Using PBE in the unnamed plane-wave code, we search for the biaxial strain in the (001) plane that gives Ti3NbSi2Ge2 (Pm) a density of 5.60 g/cm³, within 0.01 g/cm³. At settings other than -1.5, 0, +1.5 and +3 %, no runs could be done.

The search begins at 0 %, and the result there is 5.77 g/cm³. Up to this point the value was too high. It is known that stretching a crystal usually lowers its density, so the search moved to +1.5 % and obtained 5.69 g/cm³. A straight line through the last two runs reaches the target at about +3.2 %. The nearest available setting is +3 %, which gives 5.61 g/cm³. The result lies close enough to 5.60 g/cm³ to count as a match, and the search stopped here.

The runs described so far are summarised below in the order in which they were made.

| strain (%) | density (g/cm³) |
|---|---|
| 0 | 5.77 |
| 1.5 | 5.69 |
| 3 | 5.61 |